Among 13 point defects in crystals that contain nitrogen, I looked for one with a defect formation energy of 5.2 eV to within 0.3 eV, running PET-OMat-S in UPET 0.3.1 on one candidate after the other.

Earlier calculations already provide the outward shift of the neighbours of all candidates:

```
candidate   crystal structure                                                                 defect  mean outward shift of neighbours (Å)
AlGa2In2N5                R3m                      Al-on-In antisite (site 2 of 2), cell of 40 atoms                                  -0.1
Zr8C3N5                    Cm                        C-on-N antisite (site 5 of 5), cell of 32 atoms                                   0.0
GaB2AsN2                   Cm                              N vacancy (4-fold site), cell of 35 atoms                                   0.6
Sc3In2N5                 C2/m                      In-on-Sc antisite (site 2 of 2), cell of 30 atoms                                   0.0
AlN                  wurtzite  N vacancy, −1.5% biaxial strain in the (0001) plane, cell of 35 atoms                                   0.0
Sc3AlN4                  P2/m                              N vacancy (site 5 of 6), cell of 31 atoms                                   0.1
YSc2InN4                I-4m2                                     Y-on-In antisite, cell of 32 atoms                                   0.0
W2MoN3                  P-6m2                              N vacancy (next to 6 W), cell of 23 atoms                                   0.0
GaIn5N6                  P3m1                              N vacancy (site 6 of 6), cell of 35 atoms                                   0.1
TaNb2N3                 P-62m                                    Nb-on-Ta antisite, cell of 36 atoms                                   0.0
ZrHfN2                 P4/mmm                                           Hf vacancy, cell of 31 atoms                                   0.1
AlIn5N6                  P3m1                              N vacancy (site 5 of 6), cell of 35 atoms                                  -0.1
ScAlN2                 P4/mmm                                           Al vacancy, cell of 63 atoms                                   0.2
```

For point defects in crystals that contain nitrogen, earlier results link a larger outward shift of the neighbours to a higher defect formation energy in most cases. This is used to pick the next candidate. I started with the N vacancy in GaIn5N6 and got a defect formation energy of 1.6 eV. To bring the value up, the next candidate has a larger outward shift of the neighbours: the Al vacancy in ScAlN2 (0.2 Å). The result is 5.2 eV. The value is acceptably close to 5.2 eV, which makes this crystal the answer.